### Candidates for a target effective electron mass among crystals of 5 elements

Which of 14 crystals of 5 elements has an effective electron mass of 0.37 mₑ within 0.09 mₑ? Candidates are calculated one at a time with PBEsol in SIESTA. Structures: relaxed in advance with r2SCAN, not with the method used for these values.

Candidate band gaps from earlier calculations are tabulated below.

\begin{tabular}{lrr}
\hline
candidate & structure & band gap (eV) \\
\hline
LuNbSiGeO8 & I-4m2 & 2.8 \\
NaLiHf4Bi2O12 & Pm & 3.4 \\
BaSrHfSnO6 & P2/m & 3.2 \\
Ba4Y2ScInSe10 & Cm & 1.5 \\
Zn3Cd3Te4SeS & Pm & 0.3 \\
Zn3Cd3Te4SeS & P1 & 0.4 \\
YNbSiGeO8 & I-4m2 & 2.7 \\
Zn2Ge2SbAsP2 & P1 & 0.5 \\
ScAlGaIn3N6 & Cm & 1.1 \\
YScTaNbO8 & P2 & 3.6 \\
Cd2Ag4GeSnS8 & Pm & 0.5 \\
ZrHfSiGeO8 & I-4 & 4.2 \\
Mg2GaAgSe2S2 & Pmn2\_1 & 1.9 \\
AlInAg2W4O16 & P2 & 2.1 \\
\hline
\end{tabular}

Earlier results for crystals of 5 elements show that a larger band gap mostly goes with a larger effective electron mass. This guides the choice among crystals of 5 elements.

1. The first candidate is YNbSiGeO8, with an effective electron mass of 2.42 mₑ.
2. The result is above the target, so the next candidate has a smaller band gap: Zn3Cd3Te4SeS (Pm), at 0.3 eV. It gives 0.07 mₑ.
3. Since the value falls short of the target, Cd2Ag4GeSnS8 is chosen next for its larger band gap of 0.5 eV. Result: 0.11 mₑ.
4. The result is below the target, so the next candidate has a larger band gap: ScAlGaIn3N6, at 1.1 eV. It gives 0.18 mₑ.
5. To raise the value, a crystal with a larger band gap is taken: Ba4Y2ScInSe10, at 1.5 eV. Its result is 0.45 mₑ.

This crystal meets the target of 0.37 mₑ within tolerance. The search ends after five runs.